Search over thickness of a film with (110) faces for LiF (rock salt). Target band gap: 6.033 eV within 0.020 eV. Each run is a PBE calculation in VASP 6.6.1. The available settings are 4.3, 7.2, 10.1 and 12.9 Å. No others can be run.

Run 1, at 4.3 Å: 5.638 eV.

Run one was at an extreme setting. The value was below the target. Only one direction is left to search. 7.2 Å was tried next. Result: 6.031 eV. This is within the tolerance. The search ends here.